Finding the strain along [0001] under uniaxial stress that gives Nb2Si3C5 (R3m) a chosen volume per atom

The question here is at which strain along [0001] under uniaxial stress the volume per atom of Nb2Si3C5 (R3m) reaches 11.858 Å³, to within 0.010 Å³. We answer it with PBEsol calculations in Quantum ESPRESSO 7.5. Only the settings -2, -1, 0, +1 and +2 % are available for runs.

A first calculation at 0 % yields 11.793 Å³. So far the result is too low, and we know that stretching a crystal usually gives it more volume. That points to +2 % as the next setting. It gives 11.927 Å³.

On a straight line through the two most recent points, the target would be met at about +1.0 %. The closest available setting, +1 %, gives 11.859 Å³. That is within the tolerance, and the search is complete.